# Finding a crystal with a chosen volume per atom among crystals of four elements

One at a time, candidates from 10 crystals of four elements are calculated with r2SCAN in the unnamed code, until one shows a volume per atom of 12.58 Å³ within 0.50 Å³.

The mean atomic mass of each candidate is already known and is listed below:

| candidate | mean atomic mass (u) |
|---|---|
| Li2NbBiO6 (P4/m) | 41 |
| Zr2Ti2SiGe (Amm2) | 63 |
| HfNb3CN3 (Pm-3m) | 64 |
| HfZn4SiO8 (I-4) | 43 |
| MgTi2GeO6 (R3) | 29 |
| Ba3TaNbO8 (R3m) | 63 |
| KLaHf2S6 (P4/mmm) | 73 |
| SnBiSbTe4 (P2) | 137 |
| Y2ScInN4 (R3m) | 49 |
| Si3GeSn2N8 (Pm) | 36 |

The choice is guided by a trend seen in earlier results for crystals of four elements: those with a higher mean atomic mass mostly show a larger volume per atom.

First, KLaHf2S6 is calculated. Its volume per atom is 24.19 Å³. The result is above the target. The next candidate, MgTi2GeO6, has a lower mean atomic mass of 29 u and gives 10.97 Å³. A linear estimate places the target at a mean atomic mass of about 34 u. The nearest candidate still available is Si3GeSn2N8, with 36 u, and its result is 12.59 Å³. This crystal is the one that was looked for, so the search ends after three runs.